For LaCl3 (P6_3/m), we searched for the pressure at which the lattice parameter c equals 4.3133 Å to within 0.0100 Å, using PET-OMAD-S as implemented in UPET. The setting can take only the values 0, 2, 4, 6 and 8 GPa, and no other values were available for the calculations.

At 4 GPa, the first calculation yields 4.2607 Å. At this point the value is too low. It is known that pressure usually shortens the lattice parameters. Following this, we chose 2 GPa, which gives 4.3174 Å. This is within the tolerance of the target, and the search ends here. Between the runs, an interpolated estimate for exactly 4.3133 Å is about 2.14 GPa.